Matching a target formation energy within crystals that contain bromine

The aim was to identify which of 14 crystals that contain bromine had a formation energy of -1.955 eV/atom within 0.080 eV/atom. Candidates were calculated one after the other with PET-MAD-S 1.6 in UPET.

For each candidate, the mean nearest-neighbour distance had been obtained in earlier calculations. These values are shown below.

| candidate | structure | mean nearest-neighbour distance (Å) |
|---|---|---|
| Na5Br2Cl3 | C2/m | 2.8116 |
| Sn2BrNF4 | Pmmm | 2.1409 |
| Cs2SnPbBr4Cl2 | I4/mmm | 3.0975 |
| Sr2AsBr | R-3m | 3.1401 |
| Ag2BrF | Pmmn | 2.5046 |
| K2Li2AsBr | R3m | 2.8872 |
| Ga2SbBr | R-3m | 2.8813 |
| Cs5RbBr6 | P2/m | 3.6931 |
| LiCuIBr | R3m | 2.5361 |
| SrHgBr3 | R3c | 3.0263 |
| NaLiB2Br8 | Amm2 | 2.1485 |
| Rb3BrCl2 | P-6m2 | 3.3340 |
| Hg2PBr | R3m | 2.5695 |
| NaAg4Br5 | C2/m | 2.9011 |

For crystals that contain bromine, earlier results indicated that the formation energy was mostly lower when the mean nearest-neighbour distance was larger. The choice of candidates followed this trend.

1. We began with NaLiB2Br8, which gave -1.066 eV/atom.
2. The value lay above the target, and the search moved to a larger mean nearest-neighbour distance. The candidate Na5Br2Cl3, with a mean nearest-neighbour distance of 2.8116 Å, gave -2.019 eV/atom.

The result met the target of -1.955 eV/atom within the tolerance, and this crystal was taken as the one sought.